## Searching crystals that contain mercury for a given shear modulus

Which of these 10 crystals that contain mercury reaches a shear modulus of 13.67 GPa, within 0.20 GPa? Candidates are calculated singly with SevenNet-l3i5+D3(BJ) in SevenNet 0.13.0.

Below, volume per atom for each candidate, taken from earlier calculations.

\begin{tabular}{lrr}
\hline
candidate & structure & volume per atom (Å³) \\
\hline
Mg7HgSe2S6 & Cm & 23.573 \\
Cd3HgTe2Se2 & P3m1 & 31.832 \\
CdHgS2 & P3m1 & 25.720 \\
Zn2Cd5HgSe8 & P3m1 & 27.351 \\
MgHgSe2 & P6\_3mc & 27.819 \\
Zn3CdHg2S6 & Cm & 22.481 \\
HgCdSe2 & P6\_3mc & 29.229 \\
Cd7HgSe2S6 & Cm & 26.248 \\
MgCd2HgSe4 & Cm & 28.266 \\
Zn3CdHg2Se6 & Cm & 25.916 \\
\hline
\end{tabular}

Earlier results for crystals that contain mercury show that a larger volume per atom mostly goes with a lower shear modulus. This guides the choice.

1. We start with MgHgSe2: 13.16 GPa.
2. Since the value is too low, Zn2Cd5HgSe8 follows, its volume per atom being smaller at 27.351 Å³. It yields 12.69 GPa.
3. The result for Zn2Cd5HgSe8 moved away from the target, against the rule of thumb, so volume per atom is not all that counts. The search goes on. To bring the value up, we choose a smaller volume per atom. Zn3CdHg2Se6 has 25.916 Å³ and gives 13.59 GPa.

This crystal meets the tolerance and ends the search.